### Finding the right maximum zone-centre phonon frequency without LO shift among crystals of the Cu3Au type

Using SIESTA with vdW-DF-cx, we calculate the maximum zone-centre phonon frequency without LO shift of 8 crystals of the Cu3Au type one at a time until one comes within 1.00 cm⁻¹ of 250.91 cm⁻¹. Each candidate's volume per atom has been calculated before, and the values are gathered here.

\begin{tabular}{lr}
\hline
candidate & volume per atom (Å³) \\
\hline
MgIn3 & 24.6 \\
YPb3 & 28.3 \\
LaIn3 & 26.5 \\
CaPb3 & 29.5 \\
Cu3Pt & 12.5 \\
NaPb3 & 29.3 \\
LuIn3 & 23.5 \\
YIn3 & 24.1 \\
\hline
\end{tabular}

Among crystals of the Cu3Au type, earlier results indicate that the volume per atom and the maximum zone-centre phonon frequency without LO shift tend to move in opposite directions. This is used to guide the choice. First up is MgIn3, which gives 162.67 cm⁻¹. Since the result is below the target, the next candidate should have a smaller volume per atom. We pick Cu3Pt (12.5 Å³), which gives 250.65 cm⁻¹. This crystal fits the target of 250.91 cm⁻¹, which ends the search.